### Screening crystals that contain tungsten by minimum direct gap

Using FLEUR with PBE, candidates from 10 crystals that contain tungsten are calculated one by one until the minimum direct gap matches 0.9 eV within 0.1 eV. The crystal structures were relaxed beforehand with PBE+D3(BJ), a different method from the one used for these values.

Known in advance is the mean atomic mass of each candidate, as listed here:

| candidate | mean atomic mass (u) |
|---|---|
| W3MoS8 (P-6m2) | 75.3 |
| WTeS (R3m) | 114.5 |
| WMoS4 (Cm) | 68.0 |
| W2Te3Se (P3m1) | 138.2 |
| WTeS (C2/m) | 114.5 |
| WSeS (P6_3mc) | 98.3 |
| WMoSe4 (P-3m1) | 99.3 |
| WMoTe2S2 (P3m1) | 99.9 |
| WS2 (P6_3/mmc) | 82.7 |
| WMo3Se8 (P-6m2) | 92.0 |

Earlier results for crystals that contain tungsten show that those with a higher mean atomic mass mostly have a smaller minimum direct gap, and this guides the choice.

Starting with WS2, the result is 1.8 eV. Since the result is too high, we pick a crystal with a higher mean atomic mass, namely W2Te3Se (138.2 u), and get 1.0 eV. That is within the tolerance, so this crystal is the answer, found after two runs.